### Control of uniaxial stress in AlGaIn4P6 (Cm) by strain along [100] under uniaxial stress

The aim is to find the strain along [100] under uniaxial stress at which AlGaIn4P6 (Cm) has a uniaxial stress of 1.185 GPa, within 0.200 GPa. The uniaxial stress is calculated with PET-MAD-S 1.6 in UPET. The available settings are limited to -3, -1.5, +1.5 and +3 %.

We start at +3 %, which gives 2.187 GPa. Given that more stretching needs more tensile stress and that the present value is too high, the next run uses -1.5 %. Its result is -1.012 GPa.

A linear estimate from the last two runs places the target near +1.6 %. The closest setting that can be run is +1.5 %, and it gives 1.068 GPa. With this result inside the tolerance, the search is complete after three runs.

The table below lists all runs described above, in the order in which they were performed.

```json
[
  {"strain (%)": 3, "uniaxial stress (GPa)": 2.187},
  {"strain (%)": -1.5, "uniaxial stress (GPa)": -1.012},
  {"strain (%)": 1.5, "uniaxial stress (GPa)": 1.068}
]
```